Finding the biaxial strain in its plane that gives Sb2Se3 (single layer) a chosen ionisation energy

The task is to find the biaxial strain in its plane at which Sb2Se3 (single layer) has an ionisation energy of 5.357 eV, within 0.007 eV, using MS2 in VASP 6.6.1. These calculations use structures previously relaxed with PBE. The choice is limited to -2, -1, 0, +1 and +2 %, since runs are possible only there.

The search starts at 0 %, which gives 5.322 eV.

Too low, but a single run gives no direction. A second run at -1 % gives 5.282 eV.

Through the last two results, a straight line meets the target at about +0.9 %, so the next run is at +1 %. It gives 5.358 eV.

This meets the target of 5.357 eV within the tolerance after three runs.